Thickness of a hydrogen-capped film with (10-11) faces required for a target band gap in C (R-3)

Target: a band gap of 3.49 eV for C (R-3), to within 0.03 eV. Variable: thickness of a hydrogen-capped film with (10-11) faces. Calculations: r2SCAN, VASP. Calculations are available only at 3.9, 7.1, 10.2 and 13.4 Å.

At 3.9 Å, the calculation yields 4.07 eV. The value from the first run, taken at the outermost setting, was too high. This left one side of the range open, and 7.1 Å was tried next, with the result 3.60 eV.

Since the change was in the right sense but too small, 10.2 Å is tried next, giving 3.48 eV. This is within the tolerance of the target, and the search ends.